The task is to find the share of Al replaced by In at which Al3GaO6 (Pm) has a volume per atom of 12.51 Å³, to within 0.20 Å³. The volume per atom is calculated with PBEsol in VASP. Only the settings 0, 33.3, 66.7 and 100 % are available for the runs, so the answer has to be one of these.

A first run is made at 66.7 %, and it gives 11.45 Å³. This is too low, and a single run does not show which way to go, so a second run is made at 100 %. It gives 12.48 Å³. Since this value lies within the tolerance, no further run is needed.